**Finding the crystal among crystals that contain phosphorus with the wanted mean nearest-neighbour distance**

This search goes through 11 crystals that contain phosphorus looking for a mean nearest-neighbour distance of 2.51 Å, within 0.02 Å. We run vdW-DF-C09 in SIESTA on one candidate at a time. Below is the mean atomic mass for every candidate, known before the search starts.

| candidate | mean atomic mass (u) |
|---|---|
| PSeS (C2/m) | 47.3 |
| In5As2P3 (R3m) | 81.7 |
| AlIn2AsP2 (I-4m2) | 65.6 |
| K2Mg2SbP (P4mm) | 46.6 |
| B2PN (P-6m2) | 16.7 |
| SrZn2P2 (P-3m1) | 56.1 |
| BP (zinc blende) | 20.9 |
| AlGa3As2P2 (Cm) | 56.0 |
| FePS3 (C2/m) | 36.6 |
| AlBP2 (P-6m2) | 24.9 |
| Ga2In2AsP3 (R3m) | 67.1 |

Earlier results for crystals that contain phosphorus show that those with a higher mean atomic mass mostly have a larger mean nearest-neighbour distance. We use this to guide the choice.

Our first calculation, for AlGa3As2P2, gives 2.40 Å. Since we fell short, the next candidate is AlIn2AsP2, whose mean atomic mass is higher at 65.6 u. It comes out at 2.50 Å. That matches the target of 2.51 Å, so this crystal is our answer and the search is done.